This section describes a search for the biaxial strain in the (001) plane that brings the Fermi velocity of ZrHfN2 (P4/mmm) to 10.18 ×10⁵ m/s, within a tolerance of 0.03 ×10⁵ m/s. All runs used PBEsol in VASP. Runs could be performed only at 0, +1, +2 and +3 %.

The search begins at 0 %, with a result of 10.45 ×10⁵ m/s. Because the first run was made at an extreme setting and its value came out too high, the search can move in one direction only. With +1 %, the result is 10.37 ×10⁵ m/s. A straight line through the last two runs reaches the target at about +3.4 %. The nearest available setting is +3 %, which gives 10.10 ×10⁵ m/s. Fitting a straight line to the last two points gives an estimate of about +2.4 %. The next run is at the nearest available setting, +2 %, and gives 10.24 ×10⁵ m/s. The search ends without a setting that satisfies the tolerance. Although the target of 10.18 ×10⁵ m/s falls between the results at +2 % and +3 %, both miss it by more than the tolerance. The nearer result is that of +2 %, at 10.24 ×10⁵ m/s, and interpolating linearly gives about +2.4 %.